This entry records a search over biaxial strain in the (0001) plane for Si7Sn9 (P3m1). The target is an in-plane stress of 1.2 GPa, within 0.1 GPa, and each run is a MACE-MPA-0 calculation in MACE 0.3.16. The available runs cover -1.5, -0.75, +0.75 and +1.5 % and nothing in between.

Starting at -0.75 %, I obtain -0.6 GPa.

At this point the value was too low, and it is known that more stretching needs more tensile stress. Following that, I tried +1.5 %, which gave 1.2 GPa. That meets the target: at +1.5 % the value is 1.2 GPa, reached after two runs.